At which pressure does the minimum direct gap of KYMgN2 (P-4m2) reach 1.72 eV, within 0.01 eV? Calculations with PBEsol in VASP answer this. The data set covers 0, 1, 2, 3 and 4 GPa and no other settings.

Run 1 is at 0 GPa. The result is 1.53 eV. The first result, from an end setting, was too low. Settings on one side are all that is left. We try 1 GPa next. The result is 1.60 eV. Drawing a straight line through the last two results puts the target near 2.7 GPa. The closest setting we can use is 3 GPa. The result is 1.72 eV. This matches the target of 1.72 eV within the tolerance. The search stops after three runs.